### Finding the strain along [100] under uniaxial stress that gives ZrHfO4 (Pmmn) the wanted density

The question addressed here is at which strain along [100] under uniaxial stress the density of ZrHfO4 (Pmmn) reaches 8.460 g/cm³, within 0.004 g/cm³, and calculations with VASP at the PBEsol level are used to answer it. In practice this question can only be addressed at -1.6, -0.8, 0, +0.8 and +1.6 %, since these are the only settings at which runs are possible.

Starting at -1.6 %, one obtains 8.482 g/cm³. The result so far was too high, and since stretching a crystal usually lowers its density, the next run used -0.8 %, which gave 8.461 g/cm³. As this result falls within the tolerance around the target of 8.460 g/cm³, the search stopped at this point.